Target density for TiNiGe (half-Heusler): search over pressure

The pressure is sought at which TiNiGe (half-Heusler) has a density of 6.94 g/cm³, to within 0.02 g/cm³. The density is calculated with r2SCAN using GPAW. Runs can be performed at 0, 3, 6 and 12 GPa, and at no other setting.

Starting at 0 GPa, the calculation returns 6.71 g/cm³. It is known that pressure raises the density. As the value was too low, the search moved to 3 GPa, and the result was 6.83 g/cm³.

A linear estimate based on the last two runs points to about 5.8 GPa, and the nearest available setting, 6 GPa, yields 6.94 g/cm³. This lies within the tolerance of the target value, and the search ends here.